Runs with PBE in VASP 6.6.1 determine at which share of Ga replaced by Al the band gap of Ga2O3 (C2/m) comes to 3.13 eV, within 0.10 eV. Calculations can be run at 0, 25, 50, 75 and 100 % only.

First run at 25 %: 2.42 eV. The result lies below the target, and a single run gives no direction. The run at 50 % gives 3.12 eV. The result is within the tolerance, and the search stops.